Matching a set mean nearest-neighbour distance within a group of crystals that contain gallium

Task: find which of 15 crystals that contain gallium has a mean nearest-neighbour distance of 2.4200 Å within 0.0040 Å, calculating the mean nearest-neighbour distance with GFN1-xTB in tblite 0.8.0 for one candidate at a time. Each candidate's mean atomic mass is known beforehand and given below.

\begin{tabular}{lr}
\hline
candidate & mean atomic mass (u) \\
\hline
GaAlP2 (Pmc2\_1) & 40 \\
Ga2In2SbP3 (Cm) & 73 \\
AlGa6SbAs6 (Cm) & 73 \\
GaIn3P4 (R3m) & 67 \\
Al2GaP3 (P3m1) & 36 \\
Ga3In4AsP6 (R3m) & 66 \\
Ga2In3As2P3 (Cm) & 73 \\
GaB4As5 (R3m) & 49 \\
AlGa3As2P2 (Pm) & 56 \\
Ga2In3P5 (Imm2) & 64 \\
Al3GaIn3P7 (R3m) & 51 \\
AlGa4InAs6 (Cm) & 73 \\
Al2GaAs3 (Cmc2\_1) & 58 \\
AlGa2InP4 (Pm) & 51 \\
AlGa4InAs3P3 (P1) & 62 \\
\hline
\end{tabular}

The choice is guided by earlier results for crystals that contain gallium: a higher mean atomic mass mostly means a larger mean nearest-neighbour distance. For Ga3In4AsP6, tried first, the mean nearest-neighbour distance comes out at 2.4855 Å. Too high. Next is Al2GaAs3, whose mean atomic mass is lower (58 u). Result: 2.4277 Å. Linear estimate from the last two results: mean atomic mass about 57 u. Closest remaining: AlGa3As2P2 at 56 u, result 2.4176 Å. This is the crystal sought. The search took three runs.